# Finding the thickness of a film with (11-20) faces that gives GaInSb2 (P3m1) a chosen ionisation energy

We look for the thickness of a film with (11-20) faces at which the ionisation energy of GaInSb2 (P3m1) reaches 5.44 eV within 0.02 eV, and answer this with HSE06 calculations in VASP. The crystal structures come from an earlier relaxation with PBEsol. The available settings are 4.4, 6.7, 8.9 and 11.1 Å, and no others.

Our first run uses 8.9 Å and returns 5.11 eV. The value is too low. With only one run we cannot tell the direction, so we try 6.7 Å as well and obtain 5.27 eV. The last step goes the right way but not far enough, so we continue to 4.4 Å and obtain 5.45 eV. This lies within the tolerance of the target, so the search ends.